At which share of Cd replaced by Mg the entropy at 298 K of CdTe (zinc blende) comes to 41.2 J/(K·mol of atoms), within 0.4 J/(K·mol of atoms), is settled here by calculations with PBEsol in VASP. Only the settings 0, 25, 50, 75 and 100 % were available for the runs.

The first run, at 100 %, gives 38.8 J/(K·mol of atoms).

Because the opening run already used the outermost setting and came out too low, the search could move in one direction only. The next run used 75 %, with the result 41.0 J/(K·mol of atoms).

The tolerance is satisfied at this point, which concludes the search.